Adjustment of biaxial strain in the (001) plane to obtain a prescribed band gap for Ge2SiN4 (Imma)

The target is a band gap of 2.24 eV for Ge2SiN4 (Imma), with an accepted deviation of 0.01 eV. The required biaxial strain in the (001) plane is found from a series of PBE calculations in VASP. No setting other than -3, -2, -1 and 0 % can be used in a run.

The initial setting is 0 %, for which the calculation gives 2.32 eV. The first run was made at the extreme setting of the range, and the value obtained there was too high. Only settings on one side remain, so -2 % is run next. It gives 2.24 eV. With this result inside the tolerance, the search is complete after two runs.